**Locating the share of Mo replaced by Ta at which ReMo3Te4S4 (Pm) attains a given mean nearest-neighbour distance**

The share of Mo replaced by Ta at which the mean nearest-neighbour distance of ReMo3Te4S4 (Pm) attains 2.5142 Å, within 0.0020 Å, was located by means of PBE+D3(BJ) calculations in GPAW. Runs are available at 0, 33.3, 66.7 and 100 % and at no other settings.

The first run was performed at 100 % and gave 2.5334 Å. An extreme setting was used for the first run, and its value exceeded the target. The remaining candidates therefore all lay to one side of it. Moving to 66.7 % gave 2.5137 Å. The result is within the tolerance, and no further runs were needed. In total the search took two runs. Interpolating the results, a value of exactly 2.5142 Å would be expected at approximately 67.5 %.